### The density of W2N3 (P6_3/mmc) versus the pressure, and where it meets the target

Using HSE06+D3(BJ) in the unnamed plane-wave code, I searched for the pressure at which W2N3 (P6_3/mmc) has a density of 12.91 g/cm³, within 0.02 g/cm³. The available runs are at 0, 1.5, 3, 4.5 and 6 GPa, and computing at any other setting was not possible.

A first run at 0 GPa yields 12.77 g/cm³. So far the result is too low, and pressure raises the density. That points to 1.5 GPa, and running it gave 12.91 g/cm³. That matches 12.91 g/cm³ within tolerance, so the search is done.